For Ga3InSe3S (P3m1), the biaxial strain in the (0001) plane is sought at which the band gap equals 1.23 eV within a tolerance of 0.03 eV. The calculations use PBE+D3(BJ) in VASP 6.6.1. At settings other than -2.4, -1.6, -0.8 and 0 %, no runs could be done.

Starting at 0 %, one obtains 0.71 eV. The value from the first run is too low, and that run used the extreme setting. Accordingly, the search continues on the one remaining side with -0.8 %, which gives 0.88 eV. Drawing a straight line through the two most recent results gives an estimate of about -2.45 %. At the nearest available setting, -2.4 %, the value is 1.22 eV. This result is close enough to the target of 1.23 eV, so the search stops here, after three runs in total.